Which of 12 crystals that contain tin has an effective hole mass of 1.470 mₑ, within 0.070 mₑ? We calculate the effective hole mass for one candidate at a time, with LAK in VASP.

From earlier calculations we already know the band gap for each candidate:

| candidate | structure | band gap (eV) |
|---|---|---|
| TiSnPb2O6 | Imm2 | 3.127 |
| SnO2 | rutile | 1.944 |
| CsSnBr3 | cubic perovskite | 0.984 |
| CsKSn2P2 | P3m1 | 1.042 |
| BaTiSnPbO6 | Pm | 2.982 |
| HfTiSn2O8 | C2/m | 2.695 |
| Cs4SnPb3Br12 | Im-3m | 1.949 |
| ZrGe2SnO6 | P4/mmm | 1.698 |
| Ag2WSnO6 | R-3 | 2.491 |
| CsRbSn2Br6 | P4/mmm | 1.045 |
| KSnP | P6_3mc | 1.317 |
| SnC7 | P-43m | 1.830 |

We can use a trend from earlier results: in crystals that contain tin, a larger band gap usually comes with a larger effective hole mass.

First comes SnC7: 0.349 mₑ. Too low. We pick a crystal with a larger band gap, BaTiSnPbO6 (2.982 eV), and get 1.488 mₑ. That matches 1.470 mₑ closely enough, and we have found our crystal.